The goal is to find the share of Si replaced by Ga at which the lattice parameter a for NiPdSi2 (P2_1/m) comes to 5.504 Å, within 0.008 Å. I ran PBE calculations in the unnamed code at several settings. Runs are limited to 0, 6.25, 12.5 and 25 %, and no other settings are available.

The first run, at 0 %, gives 5.419 Å. Since the first run used an extreme setting and its value was too low, the search can only move one way from there. The next run, with 6.25 %, gave 5.449 Å. A straight-line fit to the last two runs points to about 17.7 %. The nearest setting is 12.5 %, with a result of 5.500 Å. This one is inside the tolerance, which ends the search.

All of the runs mentioned so far are collected here, oldest first:

```
share replaced (%)	a (Å)
0	5.419
6.25	5.449
12.5	5.500
```